Which of 15 films with (11-20) faces has a minimum direct gap of 2.38 eV within 0.10 eV? The minimum direct gap is calculated with r2SCAN+D3(BJ)-ATM in the unnamed plane-wave code, one candidate at a time.

The table lists the mean nearest-neighbour distance of each candidate from previous calculations.

<table>
<tr><th>candidate</th><th>crystal structure</th><th>film</th><th>mean nearest-neighbour distance (Å)</th></tr>
<tr><td>ScInN2(11-20)</td><td>P3m1</td><td>5.3 Å</td><td>2.0524</td></tr>
<tr><td>Y2O3(11-20)</td><td>P-3m1</td><td>11.0 Å</td><td>2.1996</td></tr>
<tr><td>Li2TaNbO6(11-20)</td><td>R-3</td><td>5.2 Å</td><td>1.8621</td></tr>
<tr><td>CuScO2(11-20)</td><td>R-3m</td><td>8.0 Å</td><td>1.8722</td></tr>
<tr><td>Ga2SbP(11-20)</td><td>R3m</td><td>8.3 Å</td><td>2.4129</td></tr>
<tr><td>AlGaInP3(11-20)</td><td>P3m1</td><td>7.9 Å</td><td>2.3603</td></tr>
<tr><td>GaIn4P5(11-20)</td><td>R3m</td><td>6.1 Å</td><td>2.4690</td></tr>
<tr><td>LaYO3(11-20)</td><td>P-3m1</td><td>7.5 Å</td><td>2.2245</td></tr>
<tr><td>LiTaO3(11-20)</td><td>R3c</td><td>7.8 Å</td><td>1.8960</td></tr>
<tr><td>Al3InBAs5(11-20)</td><td>R3m</td><td>7.9 Å</td><td>2.3355</td></tr>
<tr><td>InP(11-20)</td><td>wurtzite</td><td>8.4 Å</td><td>2.5141</td></tr>
<tr><td>RbBrO3(11-20)</td><td>R3m</td><td>12.3 Å</td><td>1.9170</td></tr>
<tr><td>MgZn2O3(11-20)</td><td>P3m1</td><td>8.2 Å</td><td>1.9122</td></tr>
<tr><td>In4AsP3(11-20)</td><td>P3m1</td><td>8.4 Å</td><td>2.5290</td></tr>
<tr><td>Ga2SbAs(11-20)</td><td>P3m1</td><td>6.3 Å</td><td>2.4816</td></tr>
</table>

Among films with (11-20) faces, a larger mean nearest-neighbour distance has mostly gone with a smaller minimum direct gap in earlier results. The choice is guided by this. The search begins with LiTaO3(11-20), with a minimum direct gap of 3.60 eV. This is too high, so a crystal with a larger mean nearest-neighbour distance follows: Y2O3(11-20) (2.1996 Å), which gives 3.34 eV. Too high. The next candidate has a larger mean nearest-neighbour distance: GaIn4P5(11-20), at 2.4690 Å, gives 1.08 eV. From the last two results, a straight line suggests a mean nearest-neighbour distance of about 2.3140 Å. Al3InBAs5(11-20), with 2.3355 Å, is nearest among the rest and gives 1.40 eV. A smaller mean nearest-neighbour distance should raise the result, so LaYO3(11-20) (2.2245 Å) is calculated next, giving 3.26 eV. Based on the results so far and the search rule, the wanted crystal should have a mean nearest-neighbour distance between 2.2245 Å and 2.3355 Å, but none of the untried candidates falls in this range. The closest result was that of LaYO3(11-20), 3.26 eV.